## Search over strain along [010] under uniaxial stress for a target volume per atom in LiLa2RuO6 (P2_1/c)

At which strain along [010] under uniaxial stress does the volume per atom of LiLa2RuO6 (P2_1/c) reach 12.69 Å³, within 0.01 Å³? Calculations with MACE-MPA-0 in MACE answer this. Runs are possible only at -1.5, -0.75, 0, +0.75 and +1.5 %.

Starting at -0.75 % yields 12.56 Å³. It is known that stretching a crystal usually gives it more volume. With the current value too low, that points to 0 %, and the run there gives 12.60 Å³. Following a straight line through the last two runs leads to about +1.69 %. At +1.5 %, nearest to that, the result is 12.69 Å³. The target of 12.69 Å³ is met within the tolerance, and the search is complete after three runs.

Run log, in chronological order:

| strain (%) | volume per atom (Å³) |
|---|---|
| -0.75 | 12.56 |
| 0 | 12.60 |
| 1.5 | 12.69 |